For Co (fcc), we look for the strain along [111] under uniaxial stress at which the volume per atom comes to 10.989 Å³, allowing 0.007 Å³ either way. We use SevenNet-l3i5 in SevenNet for each calculation. One practical point before we go on: calculations can be done only at 0, +0.5, +1 and +1.5 %.

Our first run is at 0 %. It gives 10.939 Å³. The current result is too low. We can use what we know, namely that stretching a crystal usually gives it more volume, to pick +1 % as the next setting. It gives 11.030 Å³. The linear estimate from the last two runs is about +0.55 %. The closest setting we can use is +0.5 %, which gives 10.985 Å³. This falls within the tolerance, so the search is finished.